The target is a mean nearest-neighbour distance of 2.2293 Å, within 0.0200 Å. There are 14 crystals that contain tin to choose from. Each is calculated in turn with LDA in SIESTA.

The candidates and their known mean atomic masses are listed below.

```
candidate   structure  mean atomic mass (u)
Hf2SnPbO6      P4/mmm                    78
CoSnH3           Cmcm                    36
SiSn             P3m1                    73
Si3Ge4Sn         P3m1                    62
Si3Ge2SnC2        R3m                    47
HfSnPbC           R3m                   129
NaSn2As2         R-3m                    82
MgSnSeC           R3m                    58
InNi3Au3Sn       Pmm2                   125
Si7Sn             R3m                    39
GeSnSeS            Pm                    76
Zn2Ni3Sn2        C2/m                    78
CdSnO2         P4/nmm                    66
LiCdPtSn        F-43m                   108
```

We choose candidates using a trend in earlier results for crystals that contain tin. In these, the mean nearest-neighbour distance is mostly larger when the mean atomic mass is higher.

We start with HfSnPbC, which gives 2.3252 Å.

Too high. A crystal with a lower mean atomic mass is next. LiCdPtSn has 108 u and gives 2.7962 Å.

The result for LiCdPtSn went the wrong way. The mean atomic mass is clearly not the only factor. The search goes on. Since the value is too high, we move to a lower mean atomic mass. The candidate is MgSnSeC (58 u), which gives 2.2481 Å.

This is the crystal we were looking for. No more candidates are needed.